**Finding the pressure at which K2InBiI6 (Fm-3m) reaches a target mean nearest-neighbour distance**

At what pressure does K2InBiI6 (Fm-3m) reach a mean nearest-neighbour distance of 3.1475 Å, within 0.0100 Å? Calculations with PET-OMAD-S in UPET can answer that, as follows. The set of settings is fixed at 0, 1.5, 3 and 4.5 GPa, and runs outside that set are not possible.

Starting at 4.5 GPa, the calculation gives 3.1044 Å. The value so far is too low. Since pressure usually brings the atoms closer together, the next setting to try is 1.5 GPa, which gives 3.2179 Å. The linear estimate from the last two runs is about 3.4 GPa. The nearest setting I can use is 3 GPa, and it gives 3.1522 Å. That is within tolerance of the target, so the search stops here.